Strain along [11-20] under uniaxial stress and the volume per atom of LiNbO3 (R3c)

The question addressed here is at which strain along [11-20] under uniaxial stress the volume per atom of LiNbO3 (R3c) comes to 10.959 Å³ within 0.004 Å³. Calculations with PBE in CP2K provide the answer. Calculations are available only at the settings -1.5, -1, -0.5 and 0 %.

The opening run is made at -1 % and gives 10.930 Å³. The value obtained so far is too low. Since stretching a crystal usually gives it more volume, the next run uses -0.5 %, which gives 10.957 Å³. The result therefore matches the target of 10.959 Å³ within the tolerance, and no further runs are needed.